### Screening films with (11-20) faces that contain nitrogen by ionisation energy

Calculations with HSE06 in VASP 6.6.1 are used to find which of 9 films with (11-20) faces that contain nitrogen has an ionisation energy of 3.210 eV, within 0.090 eV. They are made for one candidate at a time. Earlier calculations give the band gap of every candidate. These values are collected in the following table.

| candidate | crystal structure | film | band gap (eV) |
|---|---|---|---|
| Hf2CN4(11-20) | P-3m1 | 5.3 Å | 2.55 |
| ZrZnN2(11-20) | P3m1 | 9.8 Å | 3.30 |
| CdCN2(11-20) | R-3m | 15.9 Å | 3.34 |
| GaBN2(11-20) | P3m1 | 4.3 Å | 2.77 |
| Mg3N2(11-20) | R-3c | 5.4 Å | 1.01 |
| AlBPN(11-20) | P3m1 | 4.7 Å | 2.28 |
| AlBN2(11-20) | R3m | 5.7 Å | 3.92 |
| ScBN2(11-20) | P3m1 | 4.6 Å | 2.22 |
| MgCN2(11-20) | P6_3/mmc | 8.1 Å | 4.29 |

Within films with (11-20) faces that contain nitrogen, earlier results show a larger band gap mostly paired with a higher ionisation energy, and this is what guides the choice here. Starting with AlBPN(11-20), we find an ionisation energy of 5.907 eV. To bring the value down, we move to a smaller band gap and take Mg3N2(11-20), at 1.01 eV. The calculation gives 3.211 eV. Since the result is within the tolerance, the search has found its crystal.